### Screening crystals that contain platinum by bulk modulus

Among 15 crystals that contain platinum, which has a bulk modulus of 53.3 GPa? We accept a deviation of 6.0 GPa. The bulk modulus comes from rev-vdW-DF2 calculations in VASP 6.6.1, one candidate at a time.

We already know the volumes per atom from earlier calculations. They are:

| candidate | structure | volume per atom (Å³) |
|---|---|---|
| ZrPt2S6 | P-31m | 20.9 |
| PtSe2 | CdI2 type | 20.6 |
| PtTe2 | CdI2 type | 25.1 |
| TiPtSe2S2 | Cm | 20.2 |
| PtRu3 | Cu3Au type | 13.9 |
| HfPtSe2S2 | Pm | 21.6 |
| PtS2 | CdI2 type | 18.1 |
| PtS2 | P6_3mc | 19.2 |
| NbPtSe2S2 | P3m1 | 20.5 |
| Zr2PtS6 | P-31m | 21.6 |
| ZrPtSe2S2 | Pm | 21.8 |
| TaPtSe4 | P-3m1 | 22.2 |
| Cu3Pt | Cu3Au type | 12.7 |
| PdPtSe2S2 | P2_1 | 21.0 |
| PtSnSe2S2 | Cm | 22.5 |

A guide for crystals that contain platinum: when the volume per atom is larger, the bulk modulus is mostly lower. Earlier results show this.

1. We start with HfPtSe2S2, which gives 38.0 GPa.
2. The result falls short of the target, so a smaller volume per atom is needed. PdPtSe2S2 has 21.0 Å³ and gives 45.8 GPa.
3. This lies below the target. We move to a smaller volume per atom and pick NbPtSe2S2 (20.5 Å³). It gives 44.3 GPa.
4. The result for NbPtSe2S2 went the wrong way. The volume per atom does not fully control the result. The search continues. Since the value is too low, the next candidate has a smaller volume per atom. That is TiPtSe2S2, with 20.2 Å³. Its result is 40.3 GPa.
5. With TiPtSe2S2, the value moved away from the target. So the volume per atom does not settle the result by itself. We keep searching. Since the value is too low, the next candidate has a smaller volume per atom. That is PtS2 (P6_3mc), with 19.2 Å³. Its result is 50.5 GPa.

This crystal fits. No further candidate is needed.